Which of the 9 crystals that contain sulfur has a minimum direct gap of 3.9 eV, within 0.2 eV? We calculate the minimum direct gap of one candidate after another with PBE0@PBE in GPAW 26.7.0. Before these calculations, the structures were relaxed with PBEsol, which is not the method used for the values themselves.

The table below gives the mean atomic mass of each candidate, which is already known.

```
candidate    structure  mean atomic mass (u)
MgSO4             Cmcm                  20.1
Zn2SeS          Pmc2_1                  60.4
CdZnS2             R3m                  60.5
MgZn3Se2S2        P3m1                  55.3
Cd6TeSe3S2          C2                  91.9
Ge3TeSeS          P3m1                  76.1
Cd5SnSe4S2        P3m1                  88.4
Mg3Pb3Se2S4         Cm                  81.7
Ba2SrSO6         Fm-3m                  49.0
```

Since earlier results for crystals that contain sulfur show that a higher mean atomic mass mostly comes with a smaller minimum direct gap, we choose the next candidate with this in mind.

1. Ba2SrSO6 is calculated first, and its minimum direct gap is 6.4 eV.
2. Since the result is above the target, we turn to a crystal with a higher mean atomic mass, namely Ge3TeSeS (76.1 u). It gives 1.1 eV.
3. Drawing a straight line through the last two results, we expect the target near a mean atomic mass of 61.8 u. The closest remaining candidate is CdZnS2 (60.5 u), which yields 3.1 eV.
4. A straight line through the last two results puts the target at a mean atomic mass of about 54.3 u. Of the candidates left, MgZn3Se2S2 comes nearest with 55.3 u, and it gives 3.4 eV.

After four runs, the search stops without finding the crystal it was meant to find. The rule behind the search and the values obtained so far place the wanted mean atomic mass between 49.0 u and 55.3 u, but no remaining candidate has a mean atomic mass in that range. Of the crystals computed, MgZn3Se2S2 came closest, with 3.4 eV.